Which of 9 films that contain silicon has an electron affinity of 1.803 eV, within 0.100 eV? I calculated the electron affinity for one candidate at a time, using PBE in SIESTA 5.4.2.

Earlier calculations already give the band gap of every candidate. They are listed below.

| candidate | crystal structure | film | band gap (eV) |
|---|---|---|---|
| LiSi2N3(110) | Cmc2_1 | 13.8 Å | 3.7 |
| SiSn3(11-20) | R3m | 6.7 Å, H-capped | 1.1 |
| Si2Ge(010) | Imma | 17.5 Å, H-capped | 0.8 |
| Si2GeSn(11-20) | R3m | 8.2 Å, H-capped | 1.2 |
| NaLiSi4N6(110) | – | 9 Å, Na at the surface | 3.3 |
| VNiSi(110) | half-Heusler | 7.8 Å | 0.0 |
| SnGeSiC(11-20) | P3m1 | 7.5 Å | 0.2 |
| SiSnC2(11-20) | R3m | 10.0 Å | 0.3 |
| La2Si3N4O3(100) | P-42_1m | 7.8 Å | 1.8 |

Earlier results for films that contain silicon point to a rule that holds for most of them: a larger band gap goes with a smaller electron affinity. The candidates were picked on that basis.

For SnGeSiC(11-20), the first candidate, the result is 4.264 eV.

Too high. I moved to a larger band gap with NaLiSi4N6(110) (3.3 eV), which gives 0.772 eV.

The value is too low, so a smaller band gap is needed. Si2GeSn(11-20), at 1.2 eV, gives 3.368 eV.

That is too high, so the next candidate has a larger band gap: La2Si3N4O3(100), at 1.8 eV. It gives 1.893 eV.

This is the crystal in question. The search is finished after four runs.